So for GaInSeS (P3m1), we're looking for the biaxial strain in the (0001) plane where the band gap comes out at 0.8 eV, within 0.1 eV. The runs are r2SCAN+D4, done in VASP. The geometries here were relaxed with PBE+D3(BJ) first. These calculations used them as they were. Runs are possible at -2.4, -1.2, 0, +1.2 and +2.4 %. That's the full list.

Let's begin at 0 %. We get 1.1 eV.

The value is too high. To see which way it moves, we need a second run. At +2.4 % it's 0.6 eV.

Draw a straight line through the last two runs. It hits the target at about +1.4 %. The nearest setting we can use is +1.2 %. There we get 0.8 eV.

That is within the tolerance. We stop here.

Let's put all the runs in one table, first to last.

| strain (%) | band gap (eV) |
|---|---|
| 0 | 1.1 |
| 2.4 | 0.6 |
| 1.2 | 0.8 |